Among 10 crystals of three elements, we look for a crystal whose minimum direct gap equals 3.7 eV within 0.1 eV. Each candidate is calculated in turn with PBEsol+D3(BJ) in VASP. We use crystal structures that were previously relaxed with PBEsol.

The following table gives the mean atomic mass of each candidate, available before the search.

```json
[
  {"candidate": "SiGeO4", "structure": "P321", "mean atomic mass (u)": 27},
  {"candidate": "GaAlAs2", "structure": "Pmc2_1", "mean atomic mass (u)": 62},
  {"candidate": "CdPbSe2", "structure": "R3m", "mean atomic mass (u)": 119},
  {"candidate": "AlGa4Sb5", "structure": "R3m", "mean atomic mass (u)": 91},
  {"candidate": "Si2GeN4", "structure": "P2_1/m", "mean atomic mass (u)": 26},
  {"candidate": "MgGeN2", "structure": "Pna2_1", "mean atomic mass (u)": 31},
  {"candidate": "Si4SnC5", "structure": "Cm", "mean atomic mass (u)": 29},
  {"candidate": "Cu4PbP10", "structure": "R3m", "mean atomic mass (u)": 51},
  {"candidate": "Si5PbN8", "structure": "R-3m", "mean atomic mass (u)": 33},
  {"candidate": "BaSeS3", "structure": "P2_1/m", "mean atomic mass (u)": 62}
]
```

Earlier results for crystals of three elements show that those with a higher mean atomic mass mostly have a smaller minimum direct gap, and this trend guides the choice among the candidates.

Starting with Cu4PbP10, we find a minimum direct gap of 0.9 eV. Being below the target, this points to a crystal with a lower mean atomic mass, and Si2GeN4, at 26 u, yields 3.8 eV. This crystal therefore matches the target of 3.7 eV, and the search stops after two runs.